Of 10 selenium-doped crystals that contain phosphorus, the one whose maximum gap near the Fermi level equals 1.48 eV to within 0.05 eV is to be identified. Calculations are done singly, with PBE using VASP. The change in volume per atom of each candidate is known from earlier calculations and is listed below.

```
candidate    crystal structure                      defect  change in volume (%)
Al3InAs3P                  R3m  Se-doped, cell of 48 atoms                  0.57
Ga3As2P                   P3m1  Se-doped, cell of 24 atoms                  2.95
Al4InAs2P3                 R3m  Se-doped, cell of 30 atoms                  1.09
Al4SbAsP2                P-42m  Se-doped, cell of 32 atoms                  0.69
Ga5As3P2                   R3m  Se-doped, cell of 30 atoms                  1.65
Ga3InP4                    R3m  Se-doped, cell of 32 atoms                  2.00
Ga4SbP3                  P-43m  Se-doped, cell of 32 atoms                  1.88
Al3GaP2N2                   Pm  Se-doped, cell of 32 atoms                  1.12
AlP                zinc blende  Se-doped, cell of 54 atoms                  0.17
Ga3In3As2P4               P3m1  Se-doped, cell of 36 atoms                  0.72
```

In earlier work on selenium-doped crystals that contain phosphorus, crystals with a larger change in volume per atom have mostly shown a smaller maximum gap near the Fermi level. The next candidate is chosen with this in mind. For Se-doped Ga3As2P, the first candidate, the calculation gave 0.23 eV. The result falls short of the target. The next candidate is therefore Se-doped Al4SbAsP2, whose change in volume per atom is smaller at 0.69 %. Its result was 0.50 eV. As the value is too low, the search moved to a smaller change in volume per atom, choosing Se-doped AlP (0.17 %). The calculation gave 1.63 eV. Drawing a straight line through the previous two results pointed to a change in volume per atom of about 0.24 %. Among those left, Se-doped Al3InAs3P (0.57 %) was closest. Its result was 0.69 eV. After four runs, no crystal meeting the condition has been found. The results and the search rule together place the change in volume per atom of the wanted crystal between 0.17 % and 0.57 %, a range that no remaining candidate occupies. Nearest to the target of 1.48 eV was Se-doped AlP, with 1.63 eV.